For NbCl3O (P4_2/mnm), the pressure is sought at which the effective electron mass equals 0.989 mₑ to within 0.006 mₑ. The effective electron mass is calculated with rev-vdW-DF2 using VASP. The accessible settings are limited to 0, 1.5, 3 and 4.5 GPa, and the answer is therefore confined to these values.

At 0 GPa, the result was 1.111 mₑ.

Because the first run was made at the extreme setting and its result was too high, the search can proceed in one direction only. The run at 1.5 GPa followed and gave 1.049 mₑ.

A straight line through the last two runs reaches the target at about 3.0 GPa. The nearest available setting, 3 GPa, gave 1.014 mₑ.

A linear estimate from the last two results places the target near 4.1 GPa. The run at 4.5 GPa, the closest setting available, gave 0.985 mₑ.

The result agrees with the target of 0.989 mₑ within the tolerance, so no further runs are needed. The search took four runs.